**Target estimated Vickers hardness among crystals that contain aluminium**

The search covers 14 crystals that contain aluminium, with a target estimated Vickers hardness of 3.00 GPa and a tolerance of 0.20 GPa. The estimated Vickers hardness of one candidate at a time is calculated with MACE-MPA-0 in MACE 0.3.16. Previously calculated values of formation energy are as follows.

| candidate | formation energy (eV/atom) |
|---|---|
| Al6As3PN2 (P31m) | -0.6153 |
| Al2Ga5As5P2 (R3m) | -0.4069 |
| Al2GaInSb4 (Pmm2) | -0.1516 |
| GaAlSb2 (P3m1) | -0.1713 |
| Al2In5As5P2 (R3m) | -0.2882 |
| AlGaIn6N8 (P3m1) | -0.2094 |
| Al4InAs2P3 (Imm2) | -0.4945 |
| AlIn2As2P (Imm2) | -0.3335 |
| Al3Ga2InP6 (Pm) | -0.4817 |
| AlGa2In3P6 (Cm) | -0.3414 |
| AlGa6Sb7 (Imm2) | -0.1635 |
| Ga3AlN4 (P3m1) | -0.7635 |
| InAlSb2 (P-4m2) | -0.1388 |
| Al3In2As5 (Imm2) | -0.3696 |

Among crystals that contain aluminium, those with a higher formation energy have mostly had a lower estimated Vickers hardness in earlier results, and the search uses this as a guide.

1. The search starts with Al3Ga2InP6, which gives 6.21 GPa.
2. The result is too high. The next candidate, Al2In5As5P2, has a higher formation energy (-0.2882 eV/atom) and gives 3.76 GPa.
3. Linear estimation from the last two results places the target near a formation energy of -0.2282 eV/atom. The closest remaining candidate is AlGaIn6N8, at -0.2094 eV/atom, which gives 9.19 GPa.
4. With AlGaIn6N8, the result moved away from the target instead of toward it. The formation energy evidently does not account for everything, and the search continues. Since the value exceeds the target, a crystal with a higher formation energy is chosen next. This is InAlSb2, at -0.1388 eV/atom, which gives 3.05 GPa.

This lies inside the tolerance, which identifies this crystal as the one sought.